Searching crystals of space group P-3m1 for a target minimum direct gap

Out of 10 crystals of space group P-3m1, we look for one with a minimum direct gap of 2.016 eV, within 0.100 eV, and compute the minimum direct gap one candidate at a time with optB88-vdW in SIESTA. From earlier calculations we already have the volume per atom of each candidate, and we put them in a table.

| candidate | volume per atom (Å³) |
|---|---|
| Al2InN3 | 10.15 |
| Sc4GeTe7 | 29.93 |
| Sc2O3 | 11.16 |
| Sc2Ge2Se5 | 24.14 |
| Y2CN2O2 | 14.08 |
| Na2CuCl3 | 20.34 |
| Y2InN3 | 14.22 |
| SrCd2As2 | 26.27 |
| LaScAl2O6 | 12.20 |
| ZrTiS4 | 20.97 |

We lean on a trend from earlier results. In crystals of space group P-3m1, the ones with a larger volume per atom mostly show a smaller minimum direct gap, and that tells us where to look. We begin with SrCd2As2 and get 0.146 eV. Since we're below the target, we try Na2CuCl3, with its smaller volume per atom of 20.34 Å³. It gives 1.964 eV. Here we find it: this is the crystal we are after.